# Finding the shear strain between [110] and [001] that gives BaSrHf2O6 (P4/mmm) a chosen band gap

The task is to find the shear strain between [110] and [001] at which BaSrHf2O6 (P4/mmm) has a band gap of 6.51 eV, within 0.02 eV, using GLLB-SC in GPAW 26.7.0. The crystal structures come from an earlier relaxation with r2SCAN. Calculations are available only at 0, +1.5, +3 and +4.5 %.

The search starts at +4.5 %, which gives 6.45 eV.

Too low at the end of the range: the first run leaves only one side to search. Running +1.5 % next gives 6.64 eV.

A straight line through the last two runs reaches the target at about +3.6 %. The nearest available setting, +3 %, gives 6.55 eV.

Between +3 % and +4.5 % no further setting exists, although the target of 6.51 eV falls between their results. Neither is close enough. +3 % comes closest, at 6.55 eV, and a straight line through both results reaches the target at roughly +3.6 %.

All runs described above are collected here in order.

| strain (%) | band gap (eV) |
|---|---|
| 4.5 | 6.45 |
| 1.5 | 6.64 |
| 3 | 6.55 |